Which of 9 crystals of two elements has a Fermi velocity of 8.493 ×10⁵ m/s, within 0.100 ×10⁵ m/s? We calculate the Fermi velocity with HSE12s in VASP, one candidate at a time. We already know the mean atomic mass of every candidate, as the table shows.

<table>
<tr><th>candidate</th><th>mean atomic mass (u)</th></tr>
<tr><td>HfBe2 (P6/mmm)</td><td>66</td></tr>
<tr><td>Al2Co (antifluorite)</td><td>38</td></tr>
<tr><td>NbSi2 (I4/mmm)</td><td>50</td></tr>
<tr><td>Al2Ru (antifluorite)</td><td>52</td></tr>
<tr><td>GaP (rock salt)</td><td>50</td></tr>
<tr><td>Al2Ir (antifluorite)</td><td>82</td></tr>
<tr><td>TiSi (CsCl type)</td><td>38</td></tr>
<tr><td>TiP (rock salt)</td><td>39</td></tr>
<tr><td>TiSi2 (I4/mmm)</td><td>35</td></tr>
</table>

The choice follows a trend seen in earlier results for crystals of two elements. Those with a higher mean atomic mass mostly have a higher Fermi velocity.

For Al2Ru, our first candidate, the Fermi velocity is 9.565 ×10⁵ m/s.

That is too high, so we turn to a crystal with a lower mean atomic mass: TiP, with 39 u. It gives 7.328 ×10⁵ m/s.

Since the value lies below the target, we move to a higher mean atomic mass and take NbSi2, at 50 u. It yields 8.549 ×10⁵ m/s.

The result lies within the tolerance of the target, which makes this the crystal we seek.